# Finding the share of As replaced by P at which GaAlAs2 (P-4m2) reaches a given longitudinal speed of sound

We want to find the share of As replaced by P that brings the longitudinal speed of sound of GaAlAs2 (P-4m2) to 6.803 km/s, with a tolerance of 0.080 km/s, using PBE calculations in the unnamed plane-wave code. Only the settings 0, 25, 50, 75 and 100 % are open to calculation, so the search proceeds over this list alone.

At 75 %, the starting point, the result is 6.289 km/s. That lies too low, but with only one result we cannot yet tell which way to move. A second run at 50 % gives 5.877 km/s. Since the value moved away from the target, we go to 100 % on the other side instead and find 6.780 km/s. That is close enough to 6.803 km/s to meet the tolerance, and the search is therefore finished.